### Finding the biaxial strain in the (0001) plane that gives GaInO3 (R-3) a target strain normal to the plane

Question: at which biaxial strain in the (0001) plane does the strain normal to the plane of GaInO3 (R-3) reach −1.8 %, within 0.2 %? Calculations with SevenNet-l3i5+D3(BJ) in SevenNet answer it. Calculations can be done at -2, -1, +1 and +2 % and at no other settings.

The search starts at +1 %, which gives −0.9 %. The value so far is too high. Since a crystal that is stretched in a plane usually gets thinner across it, the next run uses +2 %, which gives −1.7 %. The target, −1.8 %, is reached within tolerance, so the search ends here after two runs.